Goal: among 10 crystals that contain sodium, one with a minimum direct gap of 5.75 eV, within 0.20 eV. The minimum direct gap is calculated per candidate with mBJ in VASP. Structure relaxation was done separately, with r2SCAN, before these runs.

For guidance we use the mean atomic mass, which is known for all candidates:

| candidate | structure | mean atomic mass (u) |
|---|---|---|
| NaMgAlO3 | C2/c | 20.38 |
| NaN3 | C2/m | 16.25 |
| Na3TaO8 | I-42m | 31.49 |
| Na2Zn2O3 | P2_1/c | 32.11 |
| NaLiY2S4 | Cm | 42.00 |
| NaPb2BiO6 | P4mm | 74.24 |
| NaNbO3 | P4/mbm | 32.78 |
| BaNaHfNbO6 | F-43m | 52.77 |
| NaLaPb2O6 | I-42m | 67.23 |
| Na2CO3 | C2/m | 17.66 |

Earlier results for crystals that contain sodium suggest a rule. Those with a higher mean atomic mass mostly show a smaller minimum direct gap, and this steers the choice.

1. First we calculate NaPb2BiO6: the minimum direct gap is 1.83 eV.
2. This is too low, so the next candidate has a lower mean atomic mass: NaNbO3, with 32.78 u. It gives 2.80 eV.
3. We need a higher value and therefore a lower mean atomic mass. The next candidate, NaN3 (16.25 u), yields 5.72 eV.

This crystal meets the target of 5.75 eV, and the search stops here.